Searching among crystals of space group Pm-3m for a crystal with a prescribed transverse speed of sound

In this protocol the transverse speed of sound of 10 crystals of space group Pm-3m is calculated one crystal after the other with PBEsol in VASP 6.6.1 until one of them reaches 2.416 km/s within 0.060 km/s.

The table below gives, for each candidate, the mean nearest-neighbour distance obtained in earlier calculations.

```
candidate	mean nearest-neighbour distance (Å)
Ca4SeO3	2.58
Ca4TeSe3	3.00
CsNa3Cl4	3.08
InFe3C	2.07
Sr3CaSe4	3.07
Sr4SeO3	2.75
CaCd3O4	2.36
Ge3PbSe4	2.86
Ba4SeO3	2.93
Ba4Te3Se	3.43
```

Since earlier results for crystals of space group Pm-3m show a lower transverse speed of sound mostly accompanying a larger mean nearest-neighbour distance, this relation serves as a guide in the search. The first candidate is Ca4SeO3, for which the transverse speed of sound comes out as 4.071 km/s. The result is above the target, so we continue with Ba4Te3Se, a candidate with a larger mean nearest-neighbour distance (3.43 Å), and obtain 1.899 km/s. By a straight line through the last two results, the target lies near a mean nearest-neighbour distance of 3.23 Å. CsNa3Cl4 comes closest among the rest (3.08 Å) and gives 2.007 km/s. The result is below the target, so we continue with Ge3PbSe4, a candidate with a smaller mean nearest-neighbour distance (2.86 Å), and obtain 2.505 km/s. From the last two results on a straight line, the target lies at about 2.90 Å in mean nearest-neighbour distance. The run on Ba4SeO3 (2.93 Å) gives 2.404 km/s. With this value inside the tolerance, the crystal sought has been found, and the search ends after five runs.